Using HSE06@PBE in GPAW 26.7.0, we look for the number of layers that brings the electron affinity of MoS2 (P6_3/mmc) to 3.995 eV, within 0.006 eV. The structures come from an earlier relaxation with rVV10. Runs are available at 1, 2, 3 and 4 layers and at no other setting, so the answer must be one of these.

At 2 layers, our first run yields 3.895 eV. Too low. With only one run we lack a direction, so we calculate at 4 layers and find 3.997 eV. With this value inside the tolerance, the search is complete after two runs.